Data for crystals of two elements: locating a given Drude plasma energy

This section records a search among 14 crystals of two elements for one with a Drude plasma energy of 8.97 eV, with a tolerance of 0.20 eV. Candidates are calculated one after another with PBE using VASP.

The following table lists the Fermi velocity of the candidates, drawn from calculations carried out earlier.

| candidate | structure | mean Fermi velocity (×10⁵ m/s) |
|---|---|---|
| IrRu2 | CdI2 type | 5.81 |
| ScAg | CsCl type | 4.30 |
| Al3Rh | Cu3Au type | 5.99 |
| NiAu | P4/mmm | 2.78 |
| LaSe | rock salt | 6.52 |
| PtW3 | Cu3Au type | 6.05 |
| NbC | NiAs type | 4.14 |
| VNi3 | I4/mmm | 2.63 |
| TiAl3 | I4/mmm | 4.54 |
| Al3Ag | P-6m2 | 10.68 |
| Ga2Au | antifluorite | 11.27 |
| CoRh | WC type | 3.55 |
| NbFe3 | Fm-3m | 3.31 |
| IrMo | R-3m | 6.23 |

The choice is guided by earlier results for crystals of two elements: within that group, those with a higher Fermi velocity mostly show a higher Drude plasma energy. Beginning with NbC, the result is 5.28 eV. That falls short, so the next candidate is Al3Ag, with a higher Fermi velocity of 10.68 ×10⁵ m/s. The calculation gives 8.80 eV. Being within the tolerance, this crystal satisfies the search, and no further candidates are examined.